# A screen of crystals of space group I4_1/amd for a chosen effective hole mass

Among 10 crystals of space group I4_1/amd, we searched for one with an effective hole mass of 0.761 mₑ, within 0.070 mₑ, calculating the effective hole mass with r2SCAN in VASP for one candidate at a time.

Prior calculations supplied the band gap for the candidates, which is tabulated as follows.

```json
[
  {"candidate": "MgCr2O4", "band gap (eV)": 2.4},
  {"candidate": "SrCu2O2", "band gap (eV)": 2.1},
  {"candidate": "LiScSe2", "band gap (eV)": 1.3},
  {"candidate": "CaAg2O2", "band gap (eV)": 1.6},
  {"candidate": "SrAg2O2", "band gap (eV)": 1.8},
  {"candidate": "HfCdN2", "band gap (eV)": 1.0},
  {"candidate": "HfSiO4", "band gap (eV)": 6.0},
  {"candidate": "BaAg2O2", "band gap (eV)": 2.2},
  {"candidate": "BaCu2O2", "band gap (eV)": 1.7},
  {"candidate": "BaLi2O2", "band gap (eV)": 3.4}
]
```

Earlier results for crystals of space group I4_1/amd showed that those with a larger band gap mostly had a larger effective hole mass. This trend guided the choice of candidates. The search started with LiScSe2 and obtained 0.402 mₑ. As the result was too low, SrCu2O2 followed, with a larger band gap of 2.1 eV. It gave 0.783 mₑ. The search among crystals ended here, as this candidate matched the target within the tolerance.